**Adjustment of pressure to a target lattice parameter c in Al3InP4 (Pm)**

Calculations with GFN1-xTB, carried out in tblite, are used to find the pressure at which Al3InP4 (Pm) has a lattice parameter c of 6.85 Å, to within 0.01 Å. At settings other than 0, 0.5, 1 and 1.5 GPa, no runs could be done.

The search begins at 0 GPa, where the result is 6.90 Å. It is known that pressure usually shortens the lattice parameters. With the current value too high, the search therefore moves to 0.5 GPa, where the result is 6.88 Å. Since the result moved toward the target without reaching it, the next run is made further on, at 1 GPa. It yields 6.87 Å. The last step went in the right direction but not far enough. The next run is at 1.5 GPa, further along, and gives 6.85 Å. This result is close enough to the target of 6.85 Å, so the search stops here, after four runs in total.